# Hunting for a particular in-plane Young's modulus among single layers

Here the search runs over 14 single layers: the aim is an in-plane Young's modulus of 74.49 N/m, within 6.00 N/m, and each candidate is calculated on its own with PBE in VASP.

Previous calculations supply the mean nearest-neighbour distance of all the candidates, gathered in the table below.

| candidate | mean nearest-neighbour distance (Å) |
|---|---|
| VS2 | 2.36 |
| B2PN | 1.56 |
| SnPbAs2 | 2.69 |
| ZnCdI4 | 2.91 |
| Sn2SeS3 | 2.62 |
| InBiPF | 2.56 |
| ZnSnS2 | 2.45 |
| SiC | 1.79 |
| Si | 2.25 |
| InI | 3.24 |
| PtS2 | 2.40 |
| ScSnSbSe4 | 2.82 |
| GaGeTe | 2.55 |
| ScBiTe2S | 2.85 |

Among single layers, a larger mean nearest-neighbour distance has usually gone together with a lower in-plane Young's modulus. That pattern steers the search.

1. Beginning with InI, we obtain an in-plane Young's modulus of 13.55 N/m.
2. That is too low, so the next candidate should have a smaller mean nearest-neighbour distance: SnPbAs2, with 2.69 Å. It gives 48.00 N/m.
3. Joining the last two results with a straight line gives a mean nearest-neighbour distance of about 2.27 Å for the target, and among the remaining crystals Si (2.25 Å) lies nearest. Its result is 71.01 N/m.

This is the crystal being sought, so the search ends here.